Among 14 crystals of space group Pm-3m, we look for one with an electronic permittivity of 2.91, to within 0.10. Candidates are calculated one after another with r2SCAN in the unnamed code. Earlier calculations give the band gap for each candidate, as listed below.

```
candidate  band gap (eV)
Li4ClF3              8.5
Ag4BrCl3             1.2
Ca3PbF8              5.5
NaLi3H4              4.1
K4BrCl3              5.6
Li8SO3               4.0
Li4BrCl3             6.8
NaLi3F4              8.9
Li8S3O               3.6
Sr4Te3S              2.3
Sr3CaO4              3.8
K4Br3Cl              5.2
Cs3RbH4              2.2
SrCa3O4              3.9
```

For crystals of space group Pm-3m, earlier results indicate that the electronic permittivity is mostly lower where the band gap is larger. The choice of candidates follows this trend.

The first candidate is Sr4Te3S. Its electronic permittivity comes out at 5.07.

Since the value exceeds the target, we move to a larger band gap and take Li4BrCl3, whose band gap is 6.8 eV. The result is 2.92.

The tolerance is met, and the search ends with this crystal.